We now use GPAW and r2SCAN+D3(BJ) to find out at what biaxial strain in the (100) plane the band gap of CuSnH12N2O6 (P-1) comes to 1.65 eV, allowing a tolerance of 0.01 eV. Only the following settings are available for the runs: -3, -1.5, 0, +1.5 and +3 %.

We begin at 0 %, which gives 1.70 eV. That is too high, and a single run cannot tell us which way to go, so we make a second run at +1.5 %. It gives 1.73 eV. Fitting a straight line to the last two runs puts the target at about -2.5 %. Running at the nearest available setting, -3 %, we obtain 1.65 eV. The result is close enough to the target value of 1.65 eV, so no further runs are needed.